Problem: at which biaxial strain in the (001) plane does the density of Si2GeO6 (C222) reach 2.746 g/cm³, within 0.004 g/cm³? We answer this with calculations using PBE in VASP. The calculations are limited to the settings -2, -1, 0, +1 and +2 %.

A first calculation at -1 % yields 2.807 g/cm³.

The value so far is too high. We know that stretching a crystal usually lowers its density. This tells us which side to search. The next setting is 0 %, and it gives 2.785 g/cm³.

From the last two points, a straight line predicts the target at roughly +1.8 %. We choose +2 %, which is closest. The result is 2.746 g/cm³.

The value matches the target within the tolerance. The search is complete after three runs.

All runs from this exercise are collected in the following table. The order is the order of calculation.

```
strain (%)  density (g/cm³)
-1                    2.807
0                     2.785
2                     2.746
```